## Search among crystals that contain indium for a wanted band gap

This search went through 12 crystals that contain indium to find one with a band gap of 1.64 eV, within 0.08 eV, with the band gap obtained for each candidate in turn from vdW-DF-cx calculations in SIESTA. The geometries came from an earlier relaxation with PBE.

The mean atomic mass of each candidate was already known and is listed below.

```
candidate    structure  mean atomic mass (u)
ScInN2            R-3m                  46.9
Hf2In2O7          C2/m                  63.5
In3SbAsP          Imm2                  95.4
AlInO3            C2/m                  38.0
Ga3In2As3N2       Imm2                  69.2
GaIn2BiO6           R3                  60.4
In4SbAs2P         Aem2                  95.2
GaIn2BP4            Pm                  54.3
Sc2Al2InN5          Cm                  32.9
AlInP2             R3m                  50.9
Ga2InAs3          P3m1                  79.8
In3BiAs3P         Amm2                 101.1
```

For crystals that contain indium, earlier results had shown that the mean atomic mass and the band gap mostly moved in opposite directions, with a higher mean atomic mass giving a smaller band gap. We relied on this when choosing. GaIn2BP4 was taken first, and its band gap came out at 0.22 eV. The value fell short of the target, so the search turned to a crystal with a lower mean atomic mass, Sc2Al2InN5 at 32.9 u. The result was 1.61 eV. This was the crystal we had been looking for, and the search ended there.